### Finding the biaxial strain in the (0001) plane at which AlNi2SbO6 (R3) reaches a target volume per atom

The question is at which biaxial strain in the (0001) plane the volume per atom of AlNi2SbO6 (R3) reaches 10.238 Å³, within 0.020 Å³. This can be answered with calculations using PBE in VASP. The set of settings is fixed at -1, 0, +1 and +2 %, and runs outside that set are not possible.

I started at +2 %, which gives 10.479 Å³. Here it helps to recall that stretching a crystal usually gives it more volume. The value is currently too high, so the next run uses 0 % and gives 10.245 Å³. That falls within the tolerance around the target, which ends the search.